A wanted minimum direct gap for Zr2HfTiO8 (I-4) by adjusting the biaxial strain in the (001) plane

The aim is the biaxial strain in the (001) plane at which Zr2HfTiO8 (I-4) has a minimum direct gap of 3.887 eV, to within 0.010 eV. Calculations use r2SCAN in VASP. The available settings are 0, +1, +2 and +3 %. No other setting can be run.

The first run, at +3 %, gives 3.696 eV.

The first run used the setting at one end of the range, and its result was too low. Only settings on one side remain, so the next run used +1 %, which gave 3.893 eV.

Since the result is within the tolerance, the search ends.